Finding the strain along [110] under uniaxial stress that gives TiO2 (P4_2/mnm) the wanted density

The aim of this search is the strain along [110] under uniaxial stress that brings the density of TiO2 (P4_2/mnm) to 4.174 g/cm³ within 0.007 g/cm³. All runs use PBEsol in SIESTA 5.4.2. Runs are possible only at 0, +1.5, +3 and +4.5 %, so the answer has to come from these settings.

My first calculation was at 0 %. The result is 4.268 g/cm³. The value so far was too high. Since stretching a crystal usually lowers its density, I moved to +3 %, on the side this points to, and obtained 4.170 g/cm³. This meets the target within the tolerance, so I concluded the search after two runs.